# Which biaxial strain in the (0001) plane puts the volume per atom of AlGaBiSb (P3m1) where I want it

I want to find the biaxial strain in the (0001) plane at which the volume per atom of AlGaBiSb (P3m1) reaches 30.984 Å³, within 0.080 Å³, using PBE calculations in VASP 6.6.1. For this, I am restricted to runs at -1.5, -0.75, 0, +0.75 and +1.5 %.

At 0 % the result is 31.684 Å³. The current value is too high, and stretching a crystal usually gives it more volume. That points me to −1.5 %, which came out at 30.933 Å³. That matches 30.984 Å³ within tolerance. Done.